**Which of the crystals of space group P1 has the wanted band gap**

One candidate at a time, PBE calculations in GPAW 26.7.0 give the band gap of 12 crystals of space group P1, until one reaches 1.391 eV within 0.200 eV. All structures were taken after a relaxation with PBEsol.

Each candidate's mean atomic mass is already available, as listed here.

| candidate | mean atomic mass (u) |
|---|---|
| Y2Sc6AlGaN10 | 34.2 |
| ScInSiGeO7 | 33.9 |
| AuPtGe7Sn | 101.9 |
| Na8GeSnO6 | 29.5 |
| Si8Ge2SnC | 41.7 |
| Al2Ga3InN6 | 38.5 |
| ZnBe2Cd3Te6 | 98.9 |
| SiCO4 | 17.3 |
| ZrSi2GeN4O2 | 30.8 |
| NaCa2LiSi2H2O8 | 18.5 |
| AlGa10InAs2P10 | 54.1 |
| AlGaIn2S6 | 51.9 |

Previous work on crystals of space group P1 shows that their mean atomic masses and band gaps mostly move in opposite directions, which guides the selection. The first candidate is ScInSiGeO7, with a band gap of 3.436 eV. To lower the result, we choose AlGa10InAs2P10, whose mean atomic mass of 54.1 u is higher. The calculation gives 0.566 eV. A straight line through the last two results puts the target at a mean atomic mass of about 48.3 u. Of the remaining candidates, AlGaIn2S6 comes nearest, with 51.9 u, and it gives 1.469 eV. Its value matches the target of 1.391 eV within the tolerance, so this is the crystal the search looked for.